We determine the thickness of a film with (001) faces at which WSi2 (I4/mmm) has a density of states near the Fermi level of 1.12 states/eV per atom. The tolerance is 0.04 states/eV per atom. Calculations use PBEsol as implemented in Quantum ESPRESSO. Calculations are available only at 3.9, 7.8, 11.7 and 15.6 Å.

The first run, at 7.8 Å, gives 0.61 states/eV per atom. This value is too low. One run does not show the direction, so we try 11.7 Å. It gives 0.51 states/eV per atom. The previous step increased the distance to the target. We therefore try 3.9 Å on the other side. The result is 1.10 states/eV per atom. The target, 1.12 states/eV per atom, is thus met within the tolerance. In total the search took three runs.